### Dependence of the density of VFeSb (half-Heusler) on share of Sb replaced by Bi

Calculations with r2SCAN in the unnamed plane-wave code are used to find the share of Sb replaced by Bi at which VFeSb (half-Heusler) has a density of 9.69 g/cm³, within 0.10 g/cm³. Runs are possible only at the following settings: 0, 25, 50, 75 and 100 %.

At 25 %, a value of 8.58 g/cm³ is obtained in the first run. The value lies below the target. To establish the direction, a further run is made at 50 %, which gives 9.17 g/cm³.

The last two runs, joined by a straight line, point to about 72 %. The nearest setting that can be used is 75 %, where 9.73 g/cm³ is found. With this, 9.69 g/cm³ is reached within the tolerance, and no further setting is tried.